Which of 9 crystals of three elements has a Young's modulus of 111 GPa, within 3 GPa? We calculate the Young's modulus one candidate at a time with MACE-MPA-0 in MACE.

From earlier calculations we already know the volume per atom of every candidate. The table collects these values.

| candidate | structure | volume per atom (Å³) |
|---|---|---|
| Zn2TeSe | R3m | 26.690 |
| ScAgO3 | cubic perovskite | 12.861 |
| HfSnO3 | R3m | 14.898 |
| TiCu2Mo | Pmn2_1 | 14.129 |
| Co3Ni3N2 | P321 | 9.454 |
| Li2LaIn | Heusler | 22.162 |
| MgZr4O8 | R-3m | 14.074 |
| NiPdSi2 | P2_1 | 12.684 |
| NiPdSn8 | C222 | 23.950 |

Earlier results for crystals of three elements show that those with a larger volume per atom mostly have a lower Young's modulus. We use this to guide the choice.

First we compute ScAgO3 and find a Young's modulus of 81 GPa. The result falls short of the target. Next comes Co3Ni3N2, whose volume per atom is smaller at 9.454 Å³, and it yields 175 GPa. A straight line through the last two results places the target at a volume per atom of about 11.774 Å³. Among the remaining candidates, NiPdSi2 comes nearest, with 12.684 Å³, and gives 112 GPa. The result satisfies the target 111 GPa, so the search ends here. It takes three runs.